## Locating a wanted elastic constant C12 among crystals of two elements

I ask which of 13 crystals of two elements has an elastic constant C12 of 33 GPa, within 6 GPa, and calculate the elastic constant C12 for one candidate at a time with optB88-vdW in VASP 6.6.1.

The volume per atom of each candidate is known from earlier calculations and is listed below.

| candidate | structure | volume per atom (Å³) |
|---|---|---|
| HfN | rock salt | 11.638 |
| Ga2Au | antifluorite | 20.002 |
| FeIr3 | Cu3Au type | 14.082 |
| ZrN | rock salt | 12.133 |
| Zn3Pt | P-6m2 | 15.171 |
| AlRh | CsCl type | 13.510 |
| AlNi | R-3m | 12.569 |
| NbMo2 | I4/mmm | 16.529 |
| BN | P-6m2 | 8.891 |
| YBi | rock salt | 31.487 |
| HfC | rock salt | 12.550 |
| GaSb | zinc blende | 29.843 |
| Al2Co | antifluorite | 14.985 |

The choice is guided by a trend seen earlier for crystals of two elements. Where the volume per atom is larger, the elastic constant C12 is mostly lower.

For Ga2Au, the first candidate, the result is 60 GPa. Since the result lies above the target, I choose a candidate with a larger volume per atom. It is GaSb (29.843 Å³), and the result is 32 GPa. This crystal meets the target of 33 GPa, so the search ends here.